Finding the right pressure for a chosen density in TiNbMo2N4 (Cm)

For TiNbMo2N4 (Cm), the aim is a density of 8.20 g/cm³, within 0.01 g/cm³. The question is what pressure gets there, and PBEsol calculations in VASP 6.6.1 answer it. Runs are possible at 0, 1.5, 3 and 4.5 GPa, and at no other settings.

Starting at 0 GPa, the calculation gives 8.12 g/cm³. The result so far is too low, and physics points the way: pressure raises the density. Moving accordingly to 3 GPa gives 8.20 g/cm³. This lands close enough to the target of 8.20 g/cm³, and the search stops there.